We require a crystal, from 9 crystals that contain potassium, whose effective electron mass is 0.515 mₑ (tolerance 0.010 mₑ). Each candidate is calculated in turn with GPAW at the WC level. Before these calculations, all structures had been relaxed using r2SCAN. For each candidate, the band gap from previous calculations is tabulated below.

| candidate | band gap (eV) |
|---|---|
| KTeCN (Pbcm) | 2.77 |
| K2CdCl4 (I4/mmm) | 3.13 |
| KTaO3 (cubic perovskite) | 2.09 |
| RbKH2 (P4/mmm) | 2.73 |
| K2S (antifluorite) | 2.34 |
| K2TaNbO6 (Cm) | 2.14 |
| KBaTiNbO6 (F-43m) | 1.60 |
| K2SnCl6 (Fm-3m) | 2.41 |
| KBrO3 (R3m) | 3.64 |

For crystals that contain potassium, previous results indicate that the effective electron mass is mostly larger where the band gap is larger. The choice of the next candidate follows this trend.

Starting with KTaO3, the effective electron mass comes out at 0.391 mₑ. Next comes RbKH2, chosen for its larger band gap of 2.73 eV because the last result was too low, and it yields 0.514 mₑ. That matches the target of 0.515 mₑ, so this is the crystal being looked for.